This search covers 14 vanadium-doped crystals. It looks for a maximum gap near the Fermi level of 1.59 eV, within 0.07 eV. Each run is an r2SCAN calculation in the unnamed plane-wave code for a single candidate. The distance to the site's neighbours of each candidate is known from earlier calculations. The values are listed below.

| candidate | crystal structure | defect | mean distance to neighbours (Å) |
|---|---|---|---|
| HgTe | P3_221 | V-doped, cell of 24 atoms | 2.7910 |
| TiZnO3 | R-3 | V-doped, cell of 40 atoms | 1.9509 |
| WO3 | P4/nmm | V-doped, cell of 32 atoms | 1.8332 |
| Ge3N4 | P31c | V-doped, cell of 28 atoms | 1.8584 |
| Ta3N5 | Cmcm | V-doped, cell of 48 atoms | 2.0613 |
| GeTe | R3m | V-doped, cell of 32 atoms | 2.9386 |
| MgMoO4 | C2/m | V-doped, cell of 24 atoms | 1.7154 |
| ZnAg2GeTe4 | I-4 | V-doped, cell of 32 atoms | 2.5931 |
| GeO2 | Pbcn | V-doped, cell of 24 atoms | 1.9194 |
| Cu2SiS3 | Cc | V-doped, cell of 36 atoms | 2.2647 |
| AlP | zinc blende | V-doped, cell of 54 atoms | 2.3868 |
| Ag2WSe4 | – | V-doped, sheet, cell of 28 atoms | 2.3165 |
| CaTa4O11 | P6_322 | V-doped, cell of 32 atoms | 1.9199 |
| GaN | wurtzite | V-doped, cell of 48 atoms | 1.9796 |

The choice of candidates relies on earlier results for vanadium-doped crystals. There, the maximum gap near the Fermi level mostly falls as the distance to the site's neighbours rises. Those with a larger distance to the site's neighbours mostly have a smaller maximum gap near the Fermi level.

V-doped Ta3N5 is calculated first. It gives 1.37 eV. The last result is too low. A crystal with a smaller distance to the site's neighbours is next. This is V-doped TiZnO3, with a distance to the site's neighbours of 1.9509 Å. It gives 2.27 eV. A straight line through the last two results puts the target at a distance to the site's neighbours of about 2.0343 Å. Among those left, V-doped GaN comes nearest, at 1.9796 Å. It gives 1.72 eV. Outcome: no crystal found. Range expected for the distance to the site's neighbours: 1.9796 Å to 2.0613 Å. This range follows from the results so far and the search rule. No untried candidate lies within it. Closest result: 1.72 eV, obtained for V-doped GaN. Runs made in total: three runs.